Calculations with r2SCAN in VASP 6.6.1 were used to find the strain along [11-20] under uniaxial stress at which TiSiC2 (P6_3mc) attains a uniaxial stress of 2.0 GPa, within 0.5 GPa. Results can be obtained at -1.5, -0.75, +0.75 and +1.5 %, and at no other settings.

The calculation at -1.5 %, the first of the series, gave -4.8 GPa. Because more stretching needs more tensile stress, a value that is too low indicates on which side the next setting should lie. Accordingly, +0.75 % was tried, with a result of 2.3 GPa. This result is within the tolerance, so the search was concluded. Interpolation between the runs places exactly 2.0 GPa at about +0.655 %.